# Candidates for a target electron affinity among films that contain iodine

This section searches 9 films that contain iodine for one with an electron affinity of 2.25 eV to within 0.04 eV, calculating the electron affinity of each candidate in turn with PBE in GPAW.

Earlier calculations give the following values of the mean nearest-neighbour distance for the candidates.

```
candidate         crystal structure                     film  mean nearest-neighbour distance (Å)
Tl3ICl2(11-20)                P-6m2                    4.6 Å                                 3.04
Ba6SiGeI4(010)                 Fdd2                   10.7 Å                                 3.32
TlI(001)                          –   8 Å, Tl at the surface                                 3.22
ScSnSe2I(100)                 I-4m2                    6.8 Å                                 2.70
CsRb2I3(110)                      –  10 Å, Rb at the surface                                 3.91
Na3I2Cl(11-20)                P-3m1                    6.6 Å                                 2.98
Cs2RbNaI4(11-20)                  –  11 Å, Na at the surface                                 3.40
CuI(10-10)                 wurtzite                    3.7 Å                                 2.55
Cs2RbTlI4(11-20)                  –  11 Å, Tl at the surface                                 3.57
```

Earlier results for films that contain iodine show that those with a larger mean nearest-neighbour distance mostly have a smaller electron affinity. This guides the choice of candidates.

First, TlI(001) is calculated, giving 2.77 eV.

Too high. Moving to a larger mean nearest-neighbour distance, Cs2RbNaI4(11-20) (3.40 Å) is calculated next and gives 2.03 eV.

By a linear estimate, the target corresponds to a mean nearest-neighbour distance of roughly 3.35 Å. Of those left, Ba6SiGeI4(010), at 3.32 Å, is the closest and yields 2.23 eV.

This crystal satisfies the tolerance for the target value 2.25 eV, which ends the search after three runs.